Finding the biaxial strain in the (0001) plane at which AlN (wurtzite) attains a chosen density

This section concerns the biaxial strain in the (0001) plane needed for the density of AlN (wurtzite) to reach 3.23 g/cm³, within a tolerance of 0.01 g/cm³. I ran r2SCAN calculations in the unnamed code at successive settings. Calculations can be carried out only at the following settings: 0, +1, +2 and +3 %.

I began at 0 % and obtained 3.27 g/cm³.

The value obtained so far was too high. Since stretching a crystal usually lowers its density, I chose +1 % as the next setting, which gave 3.22 g/cm³. With this value inside the tolerance, I stopped the search after two runs in total.